**Adjustment of the pressure to reach a chosen band gap for KTaO3 (cubic perovskite)**

This workflow searches for the pressure that brings the band gap of KTaO3 (cubic perovskite) to 2.990 eV (tolerance 0.010 eV). Each run is an LAK calculation in VASP. Only the settings 0, 5, 10, 15 and 20 GPa are available for runs in this workflow.

Starting at 20 GPa gives a value of 3.040 eV.

The first run used a setting at the end of the available range, and its result was too high. Only settings on one side therefore remain, and the next to try is 10 GPa, which gives 2.929 eV.

Drawing a straight line through the two most recent points suggests about 15.5 GPa. The closest setting that can be used is 15 GPa, yielding 2.987 eV.

With this value inside the tolerance, the workflow finishes.